Calculations with r2SCAN in GPAW are used to find the strain along the line at right angles to a shortest lattice vector under uniaxial stress at which Bi2I3Br3 (single layer) attains a band gap of 3.019 eV, to within 0.005 eV. The calculations start from structures that had already been relaxed with PBE. Calculations are available only at the settings 0, +1.2, +2.4 and +4.8 %.

The opening run is made at 0 % and gives 3.033 eV.

The value from the first run, made at the end of the available range, is too high. The search accordingly moves to the settings that remain on one side, beginning with +1.2 %, which gives 3.021 eV.

This is within the tolerance, and the search ends after two runs.